The question considered here is the share of Nb replaced by V at which NbFeSb (half-Heusler) attains a shear modulus of 64.0 GPa, with a tolerance of 0.6 GPa. Calculations with PBEsol, carried out in VASP 6.6.1, are used to answer it. Calculations are available only at 0, 25, 50, 75 and 100 %.

The first run, at 75 %, gives 65.5 GPa. The value lies above the target, but with only one point the direction in which to proceed is undetermined. A run at 50 % gives 70.2 GPa. The result moved the wrong way. A run at 100 %, on the opposite side, gives 64.0 GPa. With 64.0 GPa at 100 %, the target is met. In total, three runs were needed.